At which shear strain ε_xy does the energy above the undeformed crystal of KTaO3 (cubic perovskite) come to 1.7 meV/atom, within 0.3 meV/atom? Calculations with PBEsol, performed in the unnamed plane-wave code, are used to answer this. Calculations are available only at the following settings: +0.33, +0.67, +1, +1.67 and +2 %.

At +0.67 %, the initial run gives 0.7 meV/atom.

At this stage the result is too low. It is known that the energy rises as the crystal is deformed further. The search therefore moves to +1 %, where the value is 1.6 meV/atom. The result agrees with the target of 1.7 meV/atom within the tolerance, so no further runs are needed.